Goal: find the strain along [1-100] under uniaxial stress at which the volume per atom of BN (P6_3/mmc) reaches 8.732 Å³, within 0.009 Å³. Calculations with LDA in CP2K are used to answer this. Available settings for the runs: -2.4, -1.6, -0.8 and 0 %, and no others.

Run 1, at 0 %, comes out at 8.784 Å³.

Result too high at this point. It is known that stretching a crystal usually gives it more volume. Following that, -0.8 % was tried and gave 8.726 Å³.

That is within tolerance, so the search stops here.

By interpolation, the setting for exactly 8.732 Å³ is about -0.717 %.